The goal is a longitudinal speed of sound of 4.7 km/s, within 0.1 km/s, found among 11 crystals of space group P1. The longitudinal speed of sound of each candidate is calculated in turn with PET-OMat-S in UPET. For reference, the table below gives the mean nearest-neighbour distance of the candidates, taken from earlier calculations.

| candidate | mean nearest-neighbour distance (Å) |
|---|---|
| SiSn6Pb5 | 2.8430 |
| MgAg2HgAs2S6 | 2.3745 |
| TlAgTeS | 2.6273 |
| Al2Ga4As3P3 | 2.4091 |
| Al2In4As5P | 2.5095 |
| Zn4Hg5Te6S3 | 2.5921 |
| Fe4Sb3AsS4 | 2.3007 |
| K2Li8NbVO10 | 1.9804 |
| TaNb2W3 | 2.7668 |
| ZnCd5W2N8 | 2.0191 |
| CdAg2HgAs2S6 | 2.3744 |

The choice is guided by earlier results for crystals of space group P1. There, crystals with a larger mean nearest-neighbour distance mostly had a lower longitudinal speed of sound.

The search opens with MgAg2HgAs2S6, whose longitudinal speed of sound is 3.1 km/s.

That is too low, so next is a crystal with a smaller mean nearest-neighbour distance. This is ZnCd5W2N8, at 2.0191 Å, and it gives 4.7 km/s.

This is the crystal we were looking for, so the search stops here.